### Matching a wanted density within a set of crystals of space group Cmcm

Which of 10 crystals of space group Cmcm has a density of 5.99 g/cm³, within 0.10 g/cm³? We calculate the density for one candidate at a time, with PBEsol in VASP 6.6.1. For each candidate we already know the mean atomic mass:

```
candidate	mean atomic mass (u)
AgBiSCl2	83.96
SnSe	98.84
Ge	72.63
TiSi2	34.68
HfSi2	78.22
Cr	52.00
NaF	20.99
ZrSi2	49.13
CdS	72.23
ZrNi	74.96
```

Earlier results for crystals of space group Cmcm show a pattern. Those with a higher mean atomic mass mostly have a higher density. We use this to choose the next candidate. We begin with SnSe and obtain 6.43 g/cm³. This lies above the target. So we move to a lower mean atomic mass. AgBiSCl2 has 83.96 u and gives 5.99 g/cm³. This crystal meets the target of 5.99 g/cm³. The search ends after two runs.